**Selecting from crystals of space group R3 by formation energy**

To find a formation energy of −2.50 eV/atom, within 0.10 eV/atom, among 10 crystals of space group R3, we calculate the formation energy of single candidates in turn, with MACE-MPA-0 in MACE. For each candidate, the table lists the volume per atom from earlier calculations.

```
candidate	volume per atom (Å³)
Li4Ta3NbO12	10.912
LiTaNbHO6	11.112
LuAl2InO6	10.518
Mg2TiGeSe6	23.252
Zn5CdSe4S2	23.523
LuScAl2O6	10.634
MnCr3Si4	12.411
ZnCdGePbO6	12.324
ZnCo4Ge3	12.434
Si5Ge2SnC4	14.644
```

To choose the next candidate, we use a trend seen in earlier results for crystals of space group R3: where the volume per atom is larger, the formation energy is mostly higher as well. The search opens with LuAl2InO6. Its formation energy is −2.92 eV/atom. This is too low, so we turn to a crystal with a larger volume per atom: ZnCdGePbO6, whose volume per atom is 12.324 Å³. It gives −1.36 eV/atom. A straight line through the last two results puts the target at a volume per atom of about 11.004 Å³. Among the crystals left, Li4Ta3NbO12 comes nearest, with 10.912 Å³, and it gives −2.82 eV/atom. The last two results, joined by a straight line, reach the target at a volume per atom of roughly 11.221 Å³. LiTaNbHO6, with 11.112 Å³, is the nearest candidate left, and its result is −2.36 eV/atom. With four runs completed, the search has found nothing, and it is worth seeing why it stops. The rule guiding the search, applied to the results so far, calls for a volume per atom between 10.912 Å³ and 11.112 Å³ when aiming at −2.50 eV/atom. No untried candidate falls between those values. The closest we came was −2.36 eV/atom, for LiTaNbHO6.